**Li2TaNbO6 (I4mm): the biaxial strain in the (001) plane for a given minimum direct gap**

Wanted is the biaxial strain in the (001) plane at which the minimum direct gap of Li2TaNbO6 (I4mm) comes to 4.042 eV, give or take 0.010 eV. The answer comes from calculations with HSE06@PBE in GPAW. The geometries come from an earlier relaxation with PBEsol. Runs are possible only at -0.75, 0, +0.75 and +1.5 %.

The search starts at 0 %. The result is 3.954 eV. The result is too low, and one run cannot show the direction. So the next run is at +1.5 %, which gives 3.800 eV.

A straight line through the last two runs reaches the target near −0.86 %. The nearest available setting is −0.75 %, which gives 4.046 eV. This meets the target of 4.042 eV. The search took three runs.